Question: at what biaxial strain in the (0001) plane is the mean nearest-neighbour distance of B2PN (R3m) equal to 1.6943 Å, within 0.0010 Å? Method: PBE calculations with VASP 6.6.1. Only the settings 0, +1, +2 and +3 % are available for runs.

The first run, at +1 %, gives 1.7012 Å. The current value is too high. Since stretching a crystal usually moves its atoms apart, we choose 0 %, and the result is 1.6942 Å. That is close enough to 1.6943 Å, so we stop.